## Locating a wanted effective electron mass among crystals that contain aluminium

Which of 14 crystals that contain aluminium has an effective electron mass of 2.020 mₑ, within 0.040 mₑ? The effective electron mass is calculated with PBE+D3(BJ) in CP2K, one candidate at a time. Earlier calculations provide the band gap for every candidate, as listed in the table.

| candidate | band gap (eV) |
|---|---|
| AlGa2InS6 (R3) | 0.925 |
| Al4As3P (I-42m) | 1.443 |
| AlAgS2 (P3m1) | 1.752 |
| GaAlN2 (R3m) | 2.652 |
| Cs2NaAlCl6 (Fm-3m) | 3.942 |
| SrAl2B2S7 (R32) | 2.400 |
| AlBP2 (P-4m2) | 0.666 |
| Al2In2SbAs2P (Pmm2) | 0.538 |
| AlGa2P3 (P6_3mc) | 1.454 |
| AlGa2As3 (C222) | 0.834 |
| LiAlH2CO5 (Imma) | 5.073 |
| Al4AsP3 (R3m) | 1.319 |
| Lu2AlGaO6 (C2/m) | 3.337 |
| Al5Sb3AsP (R3m) | 0.362 |

For crystals that contain aluminium, earlier results indicate that the band gap and the effective electron mass tend to rise together: a larger band gap mostly means a larger effective electron mass. The choice of candidates follows this.

Starting with Al5Sb3AsP, the calculation gives 0.133 mₑ.

This is below the target, and Cs2NaAlCl6 is chosen next for its larger band gap of 3.942 eV. It yields 0.435 mₑ.

The result lies below the target. The next candidate therefore has a larger band gap: LiAlH2CO5, at 5.073 eV, which gives 2.000 mₑ.

The crystal therefore meets the condition, and no further candidates need to be checked.